For ZrHfTiN3 (Imm2), the strain along [100] under uniaxial stress yielding a volume per atom of 10.96 Å³ to within 0.01 Å³ is sought. PET-OMAD-S calculations with UPET 0.3.1 are used for this purpose. Only the settings -1.6, -0.8, 0, +0.8 and +1.6 % were accessible to the calculations.

The first run, at -1.6 %, gives 10.80 Å³. The value obtained so far was too low. Since stretching a crystal usually gives it more volume, the search was moved to -0.8 %, where 10.84 Å³ was obtained. A straight line through the last two runs reaches the target at about +1.60 %. The nearest available setting, +1.6 %, gives 10.96 Å³. With this value, the target of 10.96 Å³ is reached within the tolerance after three runs, and the search was stopped.